This section concerns the pressure needed for the lattice parameter c of Al10WMo (P312) to reach 8.61 Å, within a tolerance of 0.01 Å. I ran PBE calculations in GPAW at successive settings. Calculations can be carried out only at the following settings: 0, 4, 8 and 16 GPa.

I started the search at 0 GPa, which gave 8.89 Å. Given that pressure usually shortens the lattice parameters, and that the value so far was too high, the appropriate next setting was 8 GPa. At this setting I found 8.74 Å. A linear estimate from the last two runs places the target near 14.9 GPa. I therefore ran at 16 GPa, the closest setting available, and obtained 8.61 Å. This is close enough to 8.61 Å to fall within the tolerance, so no further runs were needed.